We are looking for a crystal among 13 crystals that contain zinc with a minimum direct gap of 5.5 eV, give or take 0.2 eV. Each candidate is calculated in turn with PBE0@PBE in GPAW. These calculations start from structures that had already been relaxed with r2SCAN.

Here are the candidates with their known mean atomic mass:

| candidate | mean atomic mass (u) |
|---|---|
| K4ZnAsP (R3m) | 47 |
| Ba2ZnWO6 (Fm-3m) | 62 |
| Mg3Zn3Cd2S8 (Cmm2) | 47 |
| CaZn3O4 (Amm2) | 38 |
| Zn4SiGeO8 (I-4) | 35 |
| Mg2ZnCdSeS3 (Cm) | 50 |
| MgZn3O4 (Amm2) | 36 |
| CdZnS2 (P3m1) | 60 |
| Mg2ZnO3 (P-3m1) | 27 |
| Zn3P2 (P4_2/nmc) | 52 |
| Zn4SiGe3N8 (P1) | 39 |
| Zn2Cd4Te5Se (Pmm2) | 108 |
| Zn3HgSe4 (P3m1) | 89 |

Earlier results for crystals that contain zinc show that those with a higher mean atomic mass mostly have a smaller minimum direct gap. We use that to pick the next candidate. The first candidate is Zn2Cd4Te5Se, and its minimum direct gap comes out as 2.1 eV. That is too low, so we pick a crystal with a lower mean atomic mass next: Mg2ZnCdSeS3, whose mean atomic mass is 50 u. It gives 3.7 eV. Since that falls short, we go for a lower mean atomic mass. Mg2ZnO3, with a mean atomic mass of 27 u, gives 5.6 eV. This is close enough to the target of 5.5 eV, so the search ends with this crystal after three runs.